Target: in-plane stress of TiMoTe2Se2 (P-6m2) equal to -1.10 GPa ± 0.20 GPa, varying the biaxial strain in the (0001) plane. Method: PBE+D3(BJ), run in VASP 6.6.1. The set of permitted settings is restricted to -1.6, -0.8, +0.8 and +1.6 %.

At +0.8 % the calculation yields 1.01 GPa. Present result: too high. Relevant relation: more stretching needs more tensile stress. Next setting: -0.8 %. Result at -0.8 %: -0.97 GPa. With this result the target of -1.10 GPa is reached within the tolerance, and the search stops.